# Tuning the mean nearest-neighbour distance of Si5Ge6Sn (P-4m2) by shear strain between [110] and [001]

We determine the shear strain between [110] and [001] for which the mean nearest-neighbour distance of Si5Ge6Sn (P-4m2) equals 2.419 Å within 0.001 Å, and we do so by running PET-OMAD-S calculations in UPET 0.3.1. We can only run the calculations at 0, +1.12, +2.25 and +3.38 %.

We begin with a run at 0 %, which gives 2.423 Å. I start at one end of the range, and the result is too high. This leaves settings on one side only. With +1.12 %, the value becomes 2.419 Å. The result falls within the tolerance, so no further run is needed.